The pressure at which LiTa2AgS6 (Cmmm) reaches the wanted change in volume per atom

I looked for the pressure at which LiTa2AgS6 (Cmmm) has a change in volume per atom of -1.51 %, within 0.20 %. The runs used PBEsol in VASP. Keep in mind that the settings are limited to 1.5, 3, 4.5 and 6 GPa.

The first run, at 4.5 GPa, gave -4.56 %. That was below the target, and one run can't show the direction. A second run at 3 GPa gave -3.16 %. A straight line through the last two runs reaches the target at about 1.2 GPa. The nearest available setting is 1.5 GPa. It gave -1.64 %. This lies within the tolerance of the target. The search took three runs.